## Screening crystals of three elements for a target band gap

There are 11 crystals of three elements. We need one with a band gap of 1.22 eV within 0.10 eV. Each candidate is run separately with RPBE in SIESTA 5.4.2. The input structures had already been relaxed using PBE. Candidates and their known mean atomic mass:

```json
[
  {"candidate": "Fe4PdRu", "structure": "Cmme", "mean atomic mass (u)": 71.8},
  {"candidate": "ZrHf2Se6", "structure": "P-3m1", "mean atomic mass (u)": 102.4},
  {"candidate": "Nb3Cr2N5", "structure": "C2/m", "mean atomic mass (u)": 45.3},
  {"candidate": "Ni2CuSn", "structure": "Ama2", "mean atomic mass (u)": 74.9},
  {"candidate": "CaMnO3", "structure": "I4/mcm", "mean atomic mass (u)": 28.6},
  {"candidate": "Li2ZrO3", "structure": "C2/c", "mean atomic mass (u)": 25.5},
  {"candidate": "Ru6WMo", "structure": "P-6m2", "mean atomic mass (u)": 110.8},
  {"candidate": "HfWO5", "structure": "Pmn2_1", "mean atomic mass (u)": 63.2},
  {"candidate": "Al2In5N7", "structure": "R-3m", "mean atomic mass (u)": 51.9},
  {"candidate": "BaPdF4", "structure": "I4/mcm", "mean atomic mass (u)": 53.3},
  {"candidate": "NbAsO5", "structure": "P4/nmm", "mean atomic mass (u)": 35.4}
]
```

The choice follows a trend seen in earlier results. For crystals of three elements, those with a higher mean atomic mass mostly have a smaller band gap. The first run is on HfWO5. It gives 0.90 eV. Too low. Next is a crystal with a lower mean atomic mass: BaPdF4, at 53.3 u. It gives 1.26 eV. That matches the target of 1.22 eV. This is the crystal sought.